Screening crystals that contain gold for a target transverse speed of sound

To find which of 13 crystals that contain gold has a transverse speed of sound of 0.988 km/s within 0.030 km/s, candidates are calculated one at a time with SevenNet-0 in SevenNet 0.13.0. The following values of mean nearest-neighbour distance come from earlier calculations on the candidates.

| candidate | mean nearest-neighbour distance (Å) |
|---|---|
| BaAuSi2Ge (I4mm) | 2.7348 |
| AuPdSn8 (C222) | 2.8384 |
| Ag2AuSn (P3m1) | 2.8922 |
| CsAuC2N2 (R-3) | 1.6610 |
| Ni3Ag3Au2Sn4 (P2/m) | 2.6862 |
| AlAuTeSe (R3m) | 2.5202 |
| AlGaAuSb3 (Imm2) | 2.6896 |
| TaAuO4 (P2/c) | 1.9454 |
| AuBi2 (fluorite) | 3.0619 |
| TiAu8 (I4/mmm) | 2.8815 |
| Al2Au (antifluorite) | 2.6259 |
| TiAu4Pt4 (Cm) | 2.7671 |
| Au2PdPt (P2/m) | 2.8616 |

In earlier results for crystals that contain gold, mean nearest-neighbour distance and transverse speed of sound have mostly moved in opposite directions, a larger mean nearest-neighbour distance going with a lower transverse speed of sound. This helps decide which candidate to try.

The first candidate is CsAuC2N2, with a transverse speed of sound of 1.156 km/s.

Too high, so TaAuO4 is tried next, with a larger mean nearest-neighbour distance of 1.9454 Å. Its result is 1.541 km/s.

With TaAuO4, the value moved the wrong way despite the rule of thumb, showing that the mean nearest-neighbour distance alone does not decide the outcome. The search continues from here. To bring the value down, a crystal with a larger mean nearest-neighbour distance is chosen: AuPdSn8, at 2.8384 Å. It gives 0.982 km/s.

The result for AuPdSn8, 0.982 km/s, meets the target, ending the search after three runs.